We want the strain along [010] under uniaxial stress that brings the Fermi velocity of Fe2NiPt (Pmmm) to 3.73 ×10⁵ m/s. A deviation of up to 0.01 ×10⁵ m/s is accepted. The runs use LDA, in GPAW 26.7.0. The calculations used structures already relaxed with a different method, PBEsol. Calculations can be run at -1.2, 0, +1.2 and +2.4 %, and at no other setting.

Run one, at +2.4 %, returns 3.76 ×10⁵ m/s. The first setting was the outermost one available. Its value was too high. So the remaining choices all lie on one side. We try 0 % next and obtain 3.69 ×10⁵ m/s.

A linear estimate from the last two points puts the target near +1.4 %. We run at +1.2 %, the closest setting on offer, and get 3.73 ×10⁵ m/s. The result falls within the tolerance. No further runs are needed.

The table below lists every run described above, in the order in which they were made.

```
strain (%)  mean Fermi velocity (×10⁵ m/s)
2.4                                   3.76
0                                     3.69
1.2                                   3.73
```